A value of the pressure is sought for which Si7Sn3C2 (P3m1) has a lattice parameter a of 3.9056 Å, within 0.0070 Å. The lattice parameter a is calculated with PET-OMAD-S using UPET 0.3.1. Calculations are available only at the settings 0, 2, 4, 6 and 8 GPa.

At 2 GPa, a value of 3.8691 Å is obtained.

A value that is too low has been obtained up to this point. Given that pressure usually shortens the lattice parameters, the next run is made at 0 GPa. The result is 3.9086 Å. The target of 3.9056 Å is thus reached within the tolerance, and the search ends here.